**Exercise: the pressure that gives Zn3Sb2 (Pn-3m) a chosen density**

The density of Zn3Sb2 (Pn-3m) is to reach 5.96 g/cm³, within 0.02 g/cm³, by a suitable choice of pressure. Calculations with SevenNet-0 in SevenNet find it. We may compute the crystal at 0, 1.5, 3 and 4.5 GPa and at no other setting.

The first run, at 0 GPa, gives 5.62 g/cm³. The value is too low. We know that pressure raises the density, so 3 GPa is the setting to try, and it yields 5.95 g/cm³. This lies within the tolerance, so the search ends after two runs.